### Volume per atom of Zn3CdSe2S2 (R3m) as a function of biaxial strain in the (11-20) plane

At which biaxial strain in the (11-20) plane does Zn3CdSe2S2 (R3m) reach a volume per atom of 21.920 Å³, within 0.050 Å³? This is determined by calculations with r2SCAN+D3(BJ) in the unnamed code. The permitted settings are -1.2, 0, +1.2 and +2.4 %. No other values can be requested.

Run 1: 0 %, result 22.183 Å³. The current value is too high. Since stretching a crystal usually gives it more volume, the next setting is -1.2 %, which gives 21.886 Å³. That lies within the tolerance, so no further runs are made. An exact value of 21.920 Å³ corresponds, by interpolation, to about -1.06 %.